Searching crystals that contain magnesium for a given minimum direct gap

Target: a minimum direct gap of 1.682 eV, within 0.100 eV. Candidates: 10 crystals that contain magnesium. Each is calculated in turn with LDA in Quantum ESPRESSO. Before these calculations, each structure was relaxed with PBE.

Candidates with their known mean atomic mass:

```
candidate,mean atomic mass (u)
MgZnO2 (P3m1),30.42
MgSiO3 (R3c),20.08
MgZn5O6 (P3m1),37.27
MgCd2O3 (P-3m1),49.52
Mg2Pb3Se5 (I4/mmm),106.51
Mg5ZnO6 (P2/m),23.57
MgCd2S3 (P6_3mc),57.55
MgZnO2 (P-4m2),30.42
MgZn2CdTe4 (Cm),97.23
Mg2HgS3 (P6_3mc),57.56
```

Earlier results for crystals that contain magnesium suggest that a higher mean atomic mass usually comes with a smaller minimum direct gap. The search uses this.

The first candidate is MgZn5O6, with a minimum direct gap of 0.916 eV. The last result is too low. A lower mean atomic mass points to Mg5ZnO6 (23.57 u), which gives 3.538 eV. The result exceeds the target, so a crystal with a higher mean atomic mass follows. MgZnO2 (P3m1), with 30.42 u, gives 1.667 eV. This crystal meets the target of 1.682 eV, and the search ends after three runs.